Selecting from crystals that contain magnesium by effective hole mass

Which of 10 crystals that contain magnesium has an effective hole mass of 0.28 mₑ, within 0.07 mₑ? We answer this one candidate at a time. Each calculation uses LDA in SIESTA. A separate relaxation with PBEsol gave the crystal structures.

The minimum direct gap of every candidate is known from earlier calculations. It is shown below.

| candidate | structure | minimum direct gap (eV) |
|---|---|---|
| MgGaInO4 | Imma | 2.2 |
| MgZnSi2N4 | Pc | 4.3 |
| Mg2Cd4Te3S3 | P3m1 | 0.3 |
| Mg2TiGeO6 | R3 | 3.2 |
| Mg3Zn2Se2S3 | R3m | 2.1 |
| Mg5ZnO6 | Cm | 3.0 |
| MgZn3Te4 | P6_3mc | 1.5 |
| Mg4Cd3Se3S4 | R3m | 1.3 |
| MgZrAl2O6 | Imm2 | 3.5 |
| Mg2SiSnO6 | R3 | 3.6 |

The choice rests on earlier results for crystals that contain magnesium. There, a larger minimum direct gap mostly comes with a larger effective hole mass.

First candidate: Mg4Cd3Se3S4, with an effective hole mass of 0.44 mₑ. This is too high. So a crystal with a smaller minimum direct gap comes next. That is Mg2Cd4Te3S3, with a minimum direct gap of 0.3 eV. It gives 0.26 mₑ. The result meets 0.28 mₑ. So this crystal is the answer.